This entry searches 15 crystals of space group P4/mmm that contain oxygen for a mean nearest-neighbour distance of 2.06 Å within 0.01 Å. Each candidate is calculated in turn with PBE in GPAW.

Candidates listed with their known mean atomic mass:

| candidate | mean atomic mass (u) |
|---|---|
| AlFeBi2O6 | 59.68 |
| SrAl2PbO6 | 44.48 |
| TiZn2SiO6 | 30.27 |
| BaZr2PbO6 | 62.30 |
| BaCaTi2O6 | 36.91 |
| Sr2ZrTiO6 | 41.03 |
| Ba2TiTaO6 | 59.95 |
| Sr2ZrHfO6 | 54.09 |
| NbRuPb2O6 | 70.44 |
| Sr2RuSnO6 | 49.10 |
| Sr2ZrRuO6 | 46.35 |
| Ba3MgP2O | 73.46 |
| BaPdO2 | 68.94 |
| BaSrPb2O6 | 73.53 |
| HfAl2PbO6 | 53.56 |

Among crystals of space group P4/mmm that contain oxygen, a higher mean atomic mass has mostly gone with a larger mean nearest-neighbour distance in earlier results. The choice of the next candidate relies on this, within crystals of space group P4/mmm that contain oxygen only.

1. The first candidate is BaZr2PbO6, with a mean nearest-neighbour distance of 2.27 Å.
2. Too high: the search moves to a lower mean atomic mass, choosing SrAl2PbO6 (44.48 u). The result is 2.07 Å.

This crystal is the one sought, and the search ends after two runs.